Setting the band gap of AlGaIn2Se3S (P3m1) through the choice of strain along [1-100] under uniaxial stress

For AlGaIn2Se3S (P3m1), the strain along [1-100] under uniaxial stress giving a band gap of 0.38 eV within 0.01 eV is located with LDA calculations in SIESTA. The calculations use structures previously relaxed with PBE+D3(BJ). The accessible settings are limited to -1.6, -0.8, 0, +0.8 and +1.6 %.

The calculation at -0.8 % comes first and gives 0.55 eV. This exceeds the target, and a single point does not show which way to move. A run at +0.8 % gives 0.44 eV. From a straight line through the last two results, the target lies at about +1.67 %. We run at +1.6 %, the nearest setting available, and obtain 0.38 eV. The target of 0.38 eV is thus met within tolerance, after three runs.